A screen of crystals that contain germanium by band gap

Here the question is which of 11 crystals that contain germanium gives a band gap of 1.24 eV. A deviation of 0.05 eV is allowed. The band gap is calculated candidate by candidate, using HSE03 in VASP 6.6.1. The structures came from an earlier relaxation. That relaxation used rev-vdW-DF2.

Each candidate comes with a known mean atomic mass. The values are listed here.

| candidate | mean atomic mass (u) |
|---|---|
| Ge3SnS4 (Pm) | 58 |
| GeSn5O6 (P4mm) | 64 |
| GeS (Pnma) | 52 |
| GeBi4Te7 (P-3m1) | 150 |
| GeSnO2 (P4/nmm) | 56 |
| Sc2Ge2Se5 (P-3m1) | 70 |
| Sc2Ge2Te5 (P-3m1) | 97 |
| GeSn3Se5S3 (P3m1) | 77 |
| GaGe2BiTe5 (P3m1) | 118 |
| MnGa2GeTe5 (P3m1) | 101 |
| Ga2Ge2Te5 (P-3m1) | 103 |

Among crystals that contain germanium, a higher mean atomic mass mostly goes with a smaller band gap. Earlier results show this. We use it to pick the next candidate.

1. The first candidate is GeSn3Se5S3. Its band gap comes out at 0.49 eV.
2. That is too low. So the next crystal should have a lower mean atomic mass. The choice is GeS, with a mean atomic mass of 52 u. It gives 1.51 eV.
3. The last two results define a straight line. That line meets the target at a mean atomic mass near 59 u. So Ge3SnS4 is next, at 58 u. It yields 1.33 eV.
4. This lies above the target. A higher mean atomic mass should help. GeSn5O6 is taken next, with a mean atomic mass of 64 u. The result is 0.54 eV.

In all, four runs were made. None of them gave the wanted crystal. By the rule that guided the search, its mean atomic mass should be between 58 u and 64 u. No untried candidate has a mean atomic mass in that range. The closest value, 1.33 eV, was found for Ge3SnS4.